### On the biaxial strain in the (001) plane required for a given birefringence in CaMoO4 (I4_1/a)

This page records a search for the biaxial strain in the (001) plane that brings the birefringence of CaMoO4 (I4_1/a) to 0.007 (tolerance 0.001), using PBEsol as implemented in VASP. The setting may take the values -2, -1, 0, +1 and +2 % and no others.

The first run, at 0 %, gives 0.013.

Being above the target, the first value does not by itself indicate how to proceed, so +1 % is tried next and gives 0.010.

A straight line through the last two runs reaches the target at about +2.0 %. The nearest available setting, +2 %, gives 0.007.

This result is close enough to the target, within the stated tolerance, and the search ends at this point.